CdS (wurtzite): volume per atom as controlled by pressure

The aim is to find the pressure at which CdS (wurtzite) has a volume per atom of 25.2 Å³ (tolerance 0.2 Å³). Calculations were run with PBEsol in the unnamed code. The available settings are limited to -2, -1, 0, 2.1, 4.5, 9, 15, 22.5 and 30 GPa.

At 22.5 GPa, the starting point, the result is 19.7 Å³. It is known that pressure lowers the volume per atom. As the value at this point was too low, 9 GPa was chosen next and returned 22.1 Å³. Drawing a straight line through the last two results puts the target near -8.4 GPa. At -2 GPa, the nearest setting available, the value is 25.6 Å³. On a straight-line estimate the target falls at about -0.7 GPa, so the next run is at the nearest setting, -1 GPa. It gives 25.1 Å³. As this is close enough to the target of 25.2 Å³, no further runs were needed.